We sought, among 10 crystals of space group Amm2, a crystal with a minimum direct gap of 2.87 eV to within 0.09 eV. Candidates were calculated one after another with rev-vdW-DF2 using CP2K.

For each candidate, the mean nearest-neighbour distance is already available from earlier calculations and is given in the table below.

| candidate | mean nearest-neighbour distance (Å) |
|---|---|
| Al3GaSb4 | 2.6952 |
| HgPI2N | 2.2534 |
| CaTiO3 | 1.9887 |
| Sn2SeS | 2.6937 |
| HgSbI2N | 2.4042 |
| SrTiO3 | 2.0707 |
| Zr3HfO8 | 2.0712 |
| BaTiO3 | 2.0770 |
| Zr3SnO8 | 2.0629 |
| HgAsI2N | 2.3087 |

For crystals of space group Amm2, earlier results indicate that the minimum direct gap is mostly smaller where the mean nearest-neighbour distance is larger. The search made use of this relation.

For Sn2SeS, the first candidate, the calculation yields 0.59 eV. With the value below the target, the search moved to HgPI2N, a crystal with a smaller mean nearest-neighbour distance (2.2534 Å), which gives 1.22 eV. Since the result is too low, CaTiO3, whose mean nearest-neighbour distance is smaller at 1.9887 Å, was calculated next, giving 2.78 eV. As this value matches the target within the tolerance, the search ends with this crystal, after three runs in total.